**Matching a minimum direct gap specification within sheets that contain sulfur**

Question: which of 14 sheets that contain sulfur has a minimum direct gap of 1.4 eV, within 0.1 eV? The minimum direct gap is calculated for one candidate at a time with PBE+D3(BJ) in VASP. For each candidate, the mean nearest-neighbour distance is already known from earlier calculations:

```json
[
  {"candidate": "TiSn2S6", "form": "2 layers", "mean nearest-neighbour distance (Å)": 2.499},
  {"candidate": "Zr3Se2S4", "form": "2 layers", "mean nearest-neighbour distance (Å)": 2.578},
  {"candidate": "In4TeSeS2", "form": "2 layers", "mean nearest-neighbour distance (Å)": 2.597},
  {"candidate": "Cd2SbPS6", "form": "single layer", "mean nearest-neighbour distance (Å)": 2.303},
  {"candidate": "NbBiSe2S2", "form": "single layer", "mean nearest-neighbour distance (Å)": 2.524},
  {"candidate": "SbAsTe2S", "form": "2 layers", "mean nearest-neighbour distance (Å)": 2.828},
  {"candidate": "ReSeS", "form": "single layer", "mean nearest-neighbour distance (Å)": 2.445},
  {"candidate": "Sn5Se7S3", "form": "2 layers", "mean nearest-neighbour distance (Å)": 2.658},
  {"candidate": "Zr2Hf2Se3S5", "form": "2 layers", "mean nearest-neighbour distance (Å)": 2.573},
  {"candidate": "ScAsS3", "form": "single layer", "mean nearest-neighbour distance (Å)": 2.388},
  {"candidate": "Hf3TiSe7S", "form": "single layer", "mean nearest-neighbour distance (Å)": 2.552},
  {"candidate": "Ga2SeS", "form": "parallel, S over Se", "mean nearest-neighbour distance (Å)": 2.409},
  {"candidate": "PtSnSe3S", "form": "4 layers", "mean nearest-neighbour distance (Å)": 2.506},
  {"candidate": "Sb4SeS5", "form": "2 layers", "mean nearest-neighbour distance (Å)": 2.699}
]
```

Within sheets that contain sulfur, the mean nearest-neighbour distance and the minimum direct gap have tended to move in opposite directions: those with a larger mean nearest-neighbour distance mostly have a smaller minimum direct gap. This informs the choice.

First up is SbAsTe2S, at 0.7 eV. That is too low, so a crystal with a smaller mean nearest-neighbour distance is next: Sn5Se7S3, with a mean nearest-neighbour distance of 2.658 Å. It gives 0.7 eV. Too low. Moving to a smaller mean nearest-neighbour distance, the next candidate is ReSeS (2.445 Å), which gives 1.4 eV. Target of 1.4 eV met. This crystal is the one the search was after.